Finding the number of layers that gives HfS2 (CdI2 type) a target band gap

This workflow looks for the number of layers that brings the band gap of HfS2 (CdI2 type) to 1.04 eV, with a tolerance of 0.01 eV. The calculations use LDA in Quantum ESPRESSO. The calculations start from structures that were relaxed earlier with PBE+D3(BJ). No run can be made at settings other than 1, 2, 3 and 5 layers.

At 5 layers, the first calculation gives 0.91 eV.

Because the first run was made at an extreme setting and came out too low, every remaining choice lies on one side of it. The workflow therefore moves to 2 layers, and this run returns 1.03 eV.

That is close enough to the target of 1.04 eV, and the search stops after two runs.